Search among 12 crystals that contain zinc for a volume per atom of 12.0 Å³ within 0.4 Å³, calculating one candidate at a time with AM05 in SIESTA 5.4.2.

Each candidate with its known mean atomic mass:

| candidate | mean atomic mass (u) |
|---|---|
| ZnGa4 (P4/nbm) | 68.9 |
| ZnCO3 (R-3c) | 25.1 |
| ZnAu (CsCl type) | 131.2 |
| Zn2HgS3 (P3m1) | 71.3 |
| Zn3Cd2S5 (R3m) | 58.1 |
| Zn4SiS6 (Cc) | 43.8 |
| Zn2GeO4 (I-42m) | 38.2 |
| VZn3 (Cu3Au type) | 61.8 |
| BaZnF4 (Cmc2_1) | 46.5 |
| Zn2TeS (R3m) | 72.6 |
| CaZnO2 (P4/mmm) | 34.4 |
| LiZnAs (half-Heusler) | 49.1 |

Among crystals that contain zinc, a higher mean atomic mass has mostly gone with a larger volume per atom in earlier results. The choice follows this.

Start with VZn3. Its volume per atom is 13.1 Å³.

The result is too high, so LiZnAs follows, its mean atomic mass lower at 49.1 u. Result 17.4 Å³.

Against the rule of thumb, LiZnAs lies further from the target. Mean atomic mass is not the whole story. Continuing. To bring the result down, ZnCO3 was tried, having a lower mean atomic mass of 25.1 u. It gives 9.4 Å³.

The last two results, joined by a straight line, reach the target at a mean atomic mass of approximately 32.9 u. The next candidate is therefore CaZnO2 (34.4 u), giving 11.8 Å³.

This crystal meets the target of 12.0 Å³ within tolerance. Search ends.